The hunt through crystals that contain nitrogen for a given band gap

Which of 9 crystals that contain nitrogen has a band gap of 0.676 eV, within 0.070 eV? To find out, the band gap is calculated with PBE in FLEUR, one candidate at a time. All geometries had first been relaxed with PBEsol, a different method from the one used here. We already have the mean atomic mass of each crystal, as listed here.

```
candidate  structure  mean atomic mass (u)
AlIn2N3         Imm2                  49.8
Si4GePbN8      F-43m                  36.0
Zr4Sn2CN       P-3m1                  78.5
Ca3BiN         Pm-3m                  68.6
YAl3N4          C2/m                  28.2
WN           WC type                  98.9
AlIn3N4         C2/m                  53.4
Y2ScInN4        R-3m                  49.2
Hf2CN          Fd-3m                  95.7
```

Earlier results for crystals that contain nitrogen show that those with a higher mean atomic mass mostly have a smaller band gap. This guides the choice of the next candidate.

Calculated first, Ca3BiN yields a band gap of 0.342 eV.

The value is below the target, so the next choice is AlIn3N4, with a lower mean atomic mass of 53.4 u, and it gives 0.711 eV.

This is the crystal the search was looking for, found after two runs.